### Exercise: finding a target maximum zone-centre phonon frequency without LO shift among crystals of space group I-42d

Using CP2K 2026.2 with LDA, we calculate the maximum zone-centre phonon frequency without LO shift of 8 crystals of space group I-42d, one at a time, looking for a value of 384 cm⁻¹ within 7 cm⁻¹.

From previous calculations we already know the mean nearest-neighbour distance of each candidate. These values are collected in the following table.

```
candidate,mean nearest-neighbour distance (Å)
ZnSnP2,2.3795
ZnGeSb2,2.5990
ZnSnAs2,2.4705
InCuSe2,2.4344
ZnPbP2,2.3971
ZnGeP2,2.3139
CaSiAs2,2.4689
CdGeAs2,2.4691
```

Previous work on crystals of space group I-42d shows that a larger mean nearest-neighbour distance mostly comes with a lower maximum zone-centre phonon frequency without LO shift, which gives us a sensible order in which to try the candidates.

1. First, CdGeAs2 is calculated, giving a maximum zone-centre phonon frequency without LO shift of 264 cm⁻¹.
2. Since the value is too low, we try ZnSnP2, whose mean nearest-neighbour distance is smaller at 2.3795 Å. The result is 361 cm⁻¹.
3. The value lies below the target, and the next choice is therefore ZnGeP2, with a smaller mean nearest-neighbour distance of 2.3139 Å. Its result is 393 cm⁻¹.

After three runs, the search stops without a match. Judging by the results so far and the rule that guided the search, the crystal we want should have a mean nearest-neighbour distance between 2.3139 Å and 2.3795 Å, but none of the untried candidates falls in that range. The closest result was that of ZnGeP2, at 393 cm⁻¹.